The task is to find the strain along [010] under uniaxial stress that gives BaTiO3 (Amm2) a volume per atom of 13.83 Å³, to within 0.02 Å³. The runs use MACE-MPA-0 in MACE 0.3.16. Calculations are available only at the following settings: 0, +1, +2 and +3 %.

Starting at 0 %, the run gives 13.48 Å³.

The value so far is too low. Since stretching a crystal usually gives it more volume, the next run moves to +1 %, which gives 13.60 Å³.

The last two runs, joined by a straight line, point to about +2.9 %. The run at +3 %, the nearest setting, gives 13.84 Å³.

This lies within the tolerance of the target, so the search ends after three runs.